Which of 8 crystals of three elements has a transverse speed of sound of 2.087 km/s, within 0.100 km/s? The transverse speed of sound is calculated with PBEsol in CP2K 2026.2, one candidate at a time.

Earlier calculations give the mean nearest-neighbour distance of each candidate, listed below.

| candidate | structure | mean nearest-neighbour distance (Å) |
|---|---|---|
| B4PN3 | P-43m | 1.6657 |
| Ti3AlC | Pm-3m | 2.2458 |
| ScTlSe2 | R-3m | 2.8476 |
| Ca3La3Cd2 | R-3m | 3.5339 |
| ZrSO | P2_13 | 2.2522 |
| Pb4SeS3 | Pmmm | 3.0017 |
| La4Bi3Sb | Pm-3m | 3.2876 |
| LiInS2 | I4_1/amd | 2.5752 |

Among crystals of three elements, a larger mean nearest-neighbour distance has mostly gone with a lower transverse speed of sound in earlier results, and the search uses this as a guide. For Ca3La3Cd2, the first candidate, the transverse speed of sound comes out at 1.391 km/s. Below target, so the search moves to La4Bi3Sb, with a smaller mean nearest-neighbour distance (3.2876 Å), and obtains 1.946 km/s. Joining the last two results by a straight line gives a mean nearest-neighbour distance of roughly 3.2250 Å. Among those left, Pb4SeS3 is nearest at 3.0017 Å. It yields 2.047 km/s. This crystal fits the requirement within the tolerance, which completes the search after three runs.